# Selecting from crystals that contain strontium by maximum zone-centre phonon frequency without LO shift

Which of 12 crystals that contain strontium has a maximum zone-centre phonon frequency without LO shift of 212.97 cm⁻¹, within 20.00 cm⁻¹? The maximum zone-centre phonon frequency without LO shift is calculated with PBEsol in VASP, one candidate at a time. From earlier calculations, the volume per atom of every candidate is already known.

| candidate | structure | volume per atom (Å³) |
|---|---|---|
| Sr2MoO4 | I4/mmm | 13.811 |
| SrGaSnH | P3m1 | 21.282 |
| SrZn2O3 | Immm | 12.270 |
| SrCaTiSnO6 | P4mm | 12.534 |
| SrIF | P6_3/mmc | 25.409 |
| BaSrNCl | R3m | 24.745 |
| Sr2TaAlO6 | I4/m | 11.764 |
| SrLaAlO4 | I4mm | 12.509 |
| Sr6BiPN2 | Fm-3m | 26.543 |
| SrLiAlF6 | P312 | 12.700 |
| SrCa2As2 | P-3m1 | 29.753 |
| SrZnSbF | P4/nmm | 21.276 |

Among crystals that contain strontium, a larger volume per atom mostly goes with a lower maximum zone-centre phonon frequency without LO shift, according to earlier results. The choice of candidate follows this.

First up is SrGaSnH, with a result of 1189.97 cm⁻¹. That lies above the target. Choosing a larger volume per atom leads to SrCa2As2, at 29.753 Å³, which gives 215.57 cm⁻¹. This crystal meets the target within the tolerance, which ends the search.